The biaxial strain in the (110) plane that gives RbBr (rock salt) a chosen minimum direct gap

The minimum direct gap of RbBr (rock salt) should come to 6.489 eV, within 0.007 eV. The biaxial strain in the (110) plane that achieves this is sought with G0W0@PBE in ABINIT 10.8.3. All crystals were relaxed with PBE first. The available settings are -1.5, 0, +1.5 and +3 %, and nothing in between can be run.

The first run, at 0 %, gives 6.631 eV. Too high so far. With a single point the direction is unknown, so +1.5 % is tried next, giving 6.567 eV.

A straight line through the last two runs reaches the target near +3.3 %. The nearest available setting is +3 %, which gives 6.494 eV. Close enough to 6.489 eV. The search stops after three runs.